The aim is to find, among 11 indium-doped crystals, a crystal with a change in volume per atom of 1.121 %, to within 0.080 %. Each candidate is calculated in turn with PET-OMat-S+D3(BJ) in UPET 0.3.1.

Known distances to the site's neighbours from earlier calculations, one per candidate:

| candidate | crystal structure | defect | mean distance to neighbours (Å) |
|---|---|---|---|
| Ga6As5P | P3m1 | In-doped, cell of 36 atoms | 2.57 |
| YNbSi2O8 | I-4 | In-doped, cell of 24 atoms | 2.05 |
| ZrTiPb2O6 | P4mm | In-doped, cell of 30 atoms | 2.33 |
| ZrSnSe2S2 | P3m1 | In-doped, cell of 24 atoms | 2.68 |
| Si2GeSnO8 | Pmmm | In-doped, cell of 48 atoms | 2.05 |
| Cd2HgSeS2 | P3m1 | In-doped, cell of 24 atoms | 2.58 |
| MgGa2GeN4 | Pmm2 | In-doped, +2% biaxial strain in the (001) plane, cell of 32 atoms | 2.13 |
| ZnGeO3 | R-3 | In-doped, cell of 40 atoms | 2.09 |
| BaTiO3 | R3m | In-doped, cell of 35 atoms | 2.14 |
| Si4SnC5 | I-4m2 | In-doped, cell of 50 atoms | 2.16 |
| Zn2Hg2SeS3 | P3m1 | In-doped, cell of 48 atoms | 2.56 |

For indium-doped crystals, earlier results show distance to the site's neighbours and change in volume per atom mostly moving in opposite directions: a larger distance to the site's neighbours usually means a smaller change in volume per atom. I pick candidates accordingly. The first candidate is In-doped ZrSnSe2S2, and its change in volume per atom comes out as 0.152 %. The result is below the target. Next is In-doped Zn2Hg2SeS3, whose distance to the site's neighbours is smaller at 2.56 Å. It gives 1.105 %. This crystal meets the target, which ends the search after two runs.